### Selecting crystals of space group P3m1 by their mean nearest-neighbour distance

The aim was to find which of 11 crystals of space group P3m1 has a mean nearest-neighbour distance of 2.4198 Å, within 0.0300 Å. Candidates were calculated one after another using PET-MAD-S 1.6 in UPET 0.3.1.

The table below gives the known mean atomic mass for each candidate.

| candidate | mean atomic mass (u) |
|---|---|
| NbSi7C8 | 24.1 |
| NbVBC | 41.7 |
| Hg4TeS3 | 128.3 |
| VW3CN3 | 82.1 |
| Si4GeC3 | 27.6 |
| LuCuS2 | 75.7 |
| SnPb2SeS2 | 112.7 |
| AgAuPdSn2 | 129.7 |
| HfTi4NbC6 | 44.6 |
| Sc2AlGa3N6 | 34.2 |
| Ge2Sn3C | 85.6 |

Among crystals of space group P3m1, a higher mean atomic mass mostly goes with a larger mean nearest-neighbour distance, according to earlier results. We use this to guide the search.

For the first candidate, NbVBC, the mean nearest-neighbour distance came out as 1.9676 Å.

The last result fell short of the target. We therefore moved to a higher mean atomic mass and calculated Ge2Sn3C (85.6 u), obtaining 2.4221 Å.

It is therefore the crystal that was looked for. The search required two runs.